# A search among crystals that contain silicon for a given density

Among 12 crystals that contain silicon, one with a density of 7.6 g/cm³, within 0.3 g/cm³, is sought. Candidates are calculated one at a time with PET-OMat-S in UPET 0.3.1. The mean atomic mass of each candidate is already known and is listed below.

| candidate | structure | mean atomic mass (u) |
|---|---|---|
| CoSiGe | half-Heusler | 53.22 |
| Ca4Si5Ge3 | R3m | 43.22 |
| TaPtSi2 | Pmn2_1 | 108.05 |
| PtSiC | half-Heusler | 78.39 |
| Si3Sn | Fm-3m | 50.74 |
| CoSi | P6_3/mmc | 43.51 |
| Hf3SiN4 | Pm-3m | 77.45 |
| Si3P2N2 | P2_1/m | 24.89 |
| Si3Pb3N8 | C2 | 58.42 |
| Ti3Co2PtSi2Ge | Amm2 | 65.04 |
| Si3Sb4 | I-43d | 81.61 |
| NiPd3Si3Ge | Pm | 66.85 |

Among crystals that contain silicon, a higher mean atomic mass has mostly come with a higher density in earlier results, which guides the selection. The search starts with Hf3SiN4, which gives 11.2 g/cm³. Since the result lies above the target, the next candidate should have a lower mean atomic mass. The choice is Si3Sn (50.74 u), giving 4.6 g/cm³. A straight line through the two latest results suggests a mean atomic mass near 62.88 u. The remaining crystal closest to it is Ti3Co2PtSi2Ge (65.04 u), with a result of 7.7 g/cm³. This is the crystal in question, and no further candidates need be examined.